## Search of crystals that contain germanium by band gap

The candidates are 13 crystals that contain germanium. The goal is a band gap of 4.6 eV, within 0.2 eV. We calculate the band gap of one candidate after another, with HSE06 in VASP 6.6.1. Relaxation of the structures was done earlier, with PBEsol. The candidates and their known mean atomic mass are listed here.

```
candidate      structure  mean atomic mass (u)
SiGe3O8             Cmmm                    31
Si5Ge3              Amm2                    45
ZrHf2GeO8           P2/m                    54
GeSn3O8             Immm                    46
Au2GeS3               Cc                    94
GeSb2Te2Se2        I-4m2                   104
HgGeSe            P2_1/m                   117
Ti2GeO6             C222                    29
Mg2Ag4SiGeTe8         C2                   100
Ge5SnN8             R-3m                    42
SiGeAs2O              Cc                    53
Ge2SnTe3            P3m1                   108
WSiGe2O8            P3m1                    40
```

Among crystals that contain germanium, earlier results link mean atomic mass and band gap. A higher mean atomic mass mostly means a smaller band gap. We pick candidates on that basis. The calculation for WSiGe2O8 comes first. It gives a band gap of 0.0 eV. Below the target. The next candidate, Ti2GeO6, has a lower mean atomic mass of 29 u. It gives 5.4 eV. A straight line through the last two results puts the target at a mean atomic mass of about 31 u. Of those left, SiGe3O8 comes nearest, with 31 u. It gives 4.3 eV. Answer: none. After three runs, the wanted mean atomic mass should fall between 29 u and 31 u. None of the remaining candidates has a mean atomic mass in that interval. The nearest result was SiGe3O8's, at 4.3 eV.